Here the aim is to find, among 10 crystals of space group I4_1/amd, one with a refractive index at 589 nm with excitons of 2.151, within 0.030. The calculations use HSE06+BSE in VASP and cover one candidate at a time. The structures used here come from an earlier relaxation with r2SCAN. Below, the energy of the first bright exciton of each candidate is given. All values stem from earlier calculations.

| candidate | first bright exciton (eV) |
|---|---|
| TiO2 | 3.6 |
| LiAlO2 | 7.8 |
| YVO4 | 3.7 |
| HfSiO4 | 6.5 |
| YPO4 | 7.1 |
| BiVO4 | 3.3 |
| ZrO2 | 5.2 |
| ZrSiO4 | 5.8 |
| ScPO4 | 5.9 |
| HfO2 | 5.7 |

Earlier results for crystals of space group I4_1/amd show that those with a higher energy of the first bright exciton mostly have a lower refractive index at 589 nm with excitons. This guides the choice.

The search begins with YPO4, which gives 1.829. The value is too low. So the search moves to a lower energy of the first bright exciton. The next candidate is ZrO2 (5.2 eV), which gives 2.157. The value is close enough to 2.151. This crystal is therefore the answer.